We sought to identify which of 9 crystals of space group R3 has a band gap of 3.07 eV, to within 0.10 eV, by calculating the band gap of one candidate at a time with optB88-vdW in VASP.

For reference, the previously calculated mean nearest-neighbour distance of each candidate is given in the table.

```json
[
  {"candidate": "NaLiNb2O6", "mean nearest-neighbour distance (Å)": 1.977},
  {"candidate": "Li2NbPO6", "mean nearest-neighbour distance (Å)": 1.816},
  {"candidate": "Li2NbSbO6", "mean nearest-neighbour distance (Å)": 1.986},
  {"candidate": "LiNb2AgO6", "mean nearest-neighbour distance (Å)": 1.985},
  {"candidate": "KLiNb2O6", "mean nearest-neighbour distance (Å)": 2.008},
  {"candidate": "SiGe", "mean nearest-neighbour distance (Å)": 2.445},
  {"candidate": "TaWMoN3", "mean nearest-neighbour distance (Å)": 2.203},
  {"candidate": "Li2NbBiO6", "mean nearest-neighbour distance (Å)": 2.029},
  {"candidate": "Ru4Si3Ge", "mean nearest-neighbour distance (Å)": 2.415}
]
```

In previous work on crystals of space group R3, crystals with a larger mean nearest-neighbour distance were found for the most part to have a smaller band gap. This observation informed the order in which candidates were examined.

For the first candidate, TaWMoN3, the calculation gave 0.00 eV. With the result below the target, the search moved to Li2NbPO6, whose mean nearest-neighbour distance is smaller at 1.816 Å, and obtained 3.21 eV. Since the value was too high, NaLiNb2O6 was calculated next, its mean nearest-neighbour distance of 1.977 Å being larger. The result was 3.08 eV. This crystal thus satisfies the target of 3.07 eV and concludes the search.